Among 14 crystals that contain manganese, we look for one whose minimum optical phonon frequency equals 82.4 cm⁻¹ within 5.0 cm⁻¹. UPET calculates the minimum optical phonon frequency at the PET-OMat-S level for one candidate at a time.

Earlier calculations supply the bulk modulus for every candidate. The table collects these values.

```
candidate    structure  bulk modulus (GPa)
Mn2HgTe3         I-4m2                  32
MnFe2Co3Ni6       Pmm2                 179
MnFePd9Pt         P3m1                 150
Mn4Sn2CN         P-3m1                 131
Mn2Fe3Co          P3m1                 167
MnCuTeSe           R3m                  65
YMnC            P4/nmm                 103
Mn2Fe2Co          I4mm                 155
Mn2Pt             Immm                 180
MnCo2Pt           P4mm                 182
MnFeCo2           C2/m                 151
Ba2TaMnO6       P4/mmm                 124
Mn2FeGe           Ama2                 127
MnFe3Co10         P3m1                  94
```

Among crystals that contain manganese, those with a higher bulk modulus mostly have a higher minimum optical phonon frequency, according to earlier results. We use this to choose the next candidate.

1. First, MnFePd9Pt yields 67.7 cm⁻¹.
2. The result falls short of the target. We move to a higher bulk modulus and take Mn2Fe3Co (167 GPa), which yields 84.4 cm⁻¹.

This crystal fits the target of 82.4 cm⁻¹, and the search stops here.